This page records a search among 9 crystals that contain oxygen for a density of 1.886 g/cm³, with a tolerance of 0.100 g/cm³. Each candidate is calculated in turn with RPBE+D3(BJ) in the unnamed plane-wave code. We already have the mean atomic mass for all the candidates. It is given in the table below.

| candidate | mean atomic mass (u) |
|---|---|
| MnO (rock salt) | 35 |
| CdO (rock salt) | 64 |
| CoO (rock salt) | 37 |
| SiO2 (I4/mmm) | 20 |
| NiO (rock salt) | 37 |
| MgO (rock salt) | 20 |
| MnO2 (P-3m1) | 29 |
| CaO (rock salt) | 28 |
| FeO (rock salt) | 36 |

For crystals that contain oxygen, previous results suggest that the density is usually higher when the mean atomic mass is higher. This steers the search. For CaO, the first candidate, the calculated density is 3.880 g/cm³. The result is too high. Choosing a lower mean atomic mass, we take SiO2, whose mean atomic mass is 20 u, and get 1.881 g/cm³. That makes this the crystal we were after, and the search is complete.